## Screening crystals that contain cobalt for a chosen value of the mean nearest-neighbour distance

Among 12 crystals that contain cobalt, we look for one with a mean nearest-neighbour distance of 2.605 Å, within 0.020 Å. Each candidate is calculated in turn, using PBEsol in VASP 6.6.1.

As a guide, the following table lists the mean atomic mass of each candidate, which is known beforehand.

```json
[
  {"candidate": "AlCo2Rh (Immm)", "mean atomic mass (u)": 61.94},
  {"candidate": "La2CoO4 (I4/mmm)", "mean atomic mass (u)": 57.25},
  {"candidate": "Li3ZnCo2O6 (C2/m)", "mean atomic mass (u)": 25.00},
  {"candidate": "CoPd (WC type)", "mean atomic mass (u)": 82.68},
  {"candidate": "FeCoCuPb (F-43m)", "mean atomic mass (u)": 96.38},
  {"candidate": "FeCoNiPd (Pmm2)", "mean atomic mass (u)": 69.97},
  {"candidate": "Zr2InFeCo (Cmmm)", "mean atomic mass (u)": 82.41},
  {"candidate": "TiCo (P-3m1)", "mean atomic mass (u)": 53.40},
  {"candidate": "CoNi2Pd (P-6m2)", "mean atomic mass (u)": 70.68},
  {"candidate": "NbAlCoIr (P4mm)", "mean atomic mass (u)": 92.76},
  {"candidate": "Nb2CoRu (P4/mmm)", "mean atomic mass (u)": 86.45},
  {"candidate": "MnCoSn2 (P2/m)", "mean atomic mass (u)": 87.82}
]
```

Among crystals that contain cobalt, a higher mean atomic mass has mostly gone together with a larger mean nearest-neighbour distance in earlier results, and we use this to choose.

We start with Nb2CoRu, whose mean nearest-neighbour distance comes out as 2.660 Å. To bring the value down, we pick CoPd, whose mean atomic mass of 82.68 u is lower. This yields 2.593 Å. The calculation for CoPd gives 2.593 Å, which is within the tolerance. The search took two runs.